**Controlling the minimum direct gap of ScZnInO4 (R3m) with the biaxial strain in the (0001) plane: a worked exercise**

The task is to find the biaxial strain in the (0001) plane that brings the minimum direct gap of ScZnInO4 (R3m) to 1.818 eV, within 0.004 eV. Each run is a calculation with PBEsol in VASP 6.6.1. Only the settings -2, -1, 0, +1 and +2 % are available for the calculations.

A first calculation at +2 % yields 1.691 eV.

A first result below the target at the outermost setting leaves only one direction open. The search therefore turns to 0 % and finds 1.795 eV.

The direction is correct. The step was too small, so we try -1 %. This gives 1.809 eV.

The linear estimate is -1.6 %. Of the available settings, -2 % is nearest. It yields 1.819 eV.

This is within the tolerance. The search ends here.